**Finding the biaxial strain in the (0001) plane at which MgSiO3 (R3c) has the desired volume per atom**

For MgSiO3 (R3c), the biaxial strain in the (0001) plane is sought at which the volume per atom equals 8.623 Å³ to within 0.030 Å³. The calculations use PBE in VASP 6.6.1. Runs may be made at -2.4, -1.2, 0, +1.2 and +2.4 %. No other settings are possible.

The search begins at -2.4 %, with a result of 8.335 Å³. The value obtained is too low. Physically, stretching a crystal usually gives it more volume. The search accordingly proceeds to 0 %, with a result of 8.631 Å³. This value meets the tolerance, and no further runs are needed. An interpolation between the runs places the exact target of 8.623 Å³ at about -0.06 %.